The task: find among 14 crystals of space group I4mm that contain tin one whose density is 12.4 g/cm³, within 0.3 g/cm³. I worked through the candidates one at a time with PET-MAD-S 1.6 in UPET. The table gives the mean atomic mass of each candidate, which I knew beforehand:

```
candidate     mean atomic mass (u)
Cs2SnPbBrCl5                  84.9
Cs2SnI4BrCl                  111.9
TiNbSn2O6                     47.4
Cu2AgAuSn2                   111.6
SnPb4SeS4                    115.5
Li5Sn7                        72.1
Zn5Sn7                        96.5
MgSn4Te4Se                   108.9
Rb2SnI4BrCl                  101.4
InAuSn                       143.5
Sn4PbTe4Se                   127.1
MgSnPb3S5                     92.5
Ir5Sn7                       149.3
K2SnI4BrCl                    91.1
```

To pick the next candidate, I leaned on a pattern seen in earlier results for crystals of space group I4mm that contain tin: where the mean atomic mass is higher, the density is mostly higher as well.

First up is MgSnPb3S5, with a density of 6.1 g/cm³. The value is too low, so the next candidate has a higher mean atomic mass: InAuSn, at 143.5 u, giving 10.4 g/cm³. Falling short of the target, I turned to a crystal with a higher mean atomic mass, Ir5Sn7 at 149.3 u. It gives 12.4 g/cm³. At 12.4 g/cm³, Ir5Sn7 hits the target. I needed three runs to get there.